## Finding the biaxial strain in the (0001) plane that gives Mo2Te2SeS (P3m1) a chosen band gap

Which biaxial strain in the (0001) plane gives Mo2Te2SeS (P3m1) a band gap of 0.192 eV, within 0.001 eV? To find out, we calculate the band gap with LDA in PySCF at several settings. Before these calculations, the structures were relaxed with a different method, r2SCAN+rVV10. Only the settings -2, -1, 0 and +2 % are open to calculation, and no values in between can be tried.

The search opens with a run at -1 %, which gives 0.195 eV. We are above the target, and one run cannot show the way. A second run, at -2 %, gives 0.203 eV. Wrong direction, then. At 0 %, on the other side, the result is 0.192 eV. This meets the tolerance, and no further runs are needed.

Here are all the runs from this section, arranged in the order in which they were performed.

```
strain (%),band gap (eV)
-1,0.195
-2,0.203
0,0.192
```